The search covers 14 crystals of three elements for a maximum zone-centre phonon frequency without LO shift of 710.04 cm⁻¹ ± 20.00 cm⁻¹. Each candidate is calculated separately with PET-OMat-S in UPET.

Earlier calculations give the mean nearest-neighbour distance for each candidate:

| candidate | structure | mean nearest-neighbour distance (Å) |
|---|---|---|
| Ni2CuMo | Heusler | 2.52 |
| ScTaO4 | Cmc2_1 | 1.97 |
| CuAgPd2 | Heusler | 2.70 |
| Cu2AgIr | Pmm2 | 2.64 |
| Ni5PdSn2 | Pmm2 | 2.59 |
| Ti2RuSi2 | P4/mbm | 2.46 |
| BaV2C2 | P4mm | 2.16 |
| TiNi2Cu | R3m | 2.53 |
| Zr2PC | P-3m1 | 2.44 |
| HfTiN2 | P-3m1 | 2.23 |
| LuTaO4 | C2/c | 1.97 |
| Ta3NbO8 | P2/m | 2.02 |
| HfTa2N3 | P-3m1 | 2.22 |
| In2TeS | Ima2 | 2.83 |

For crystals of three elements, earlier results link a larger mean nearest-neighbour distance to a lower maximum zone-centre phonon frequency without LO shift in most cases. This trend guides which candidate comes next.

The first candidate is ScTaO4, with a maximum zone-centre phonon frequency without LO shift of 940.71 cm⁻¹. To bring the value down, HfTa2N3 (mean nearest-neighbour distance 2.22 Å, so larger) is tried: 529.94 cm⁻¹. From a straight line through the last two points, the target lies at a mean nearest-neighbour distance of roughly 2.11 Å. BaV2C2, with 2.16 Å, comes closest and gives 674.98 cm⁻¹. The value is too low. Ta3NbO8, whose mean nearest-neighbour distance is smaller at 2.02 Å, gives 704.96 cm⁻¹. This is close enough to 710.04 cm⁻¹. The crystal sought has been found after four runs.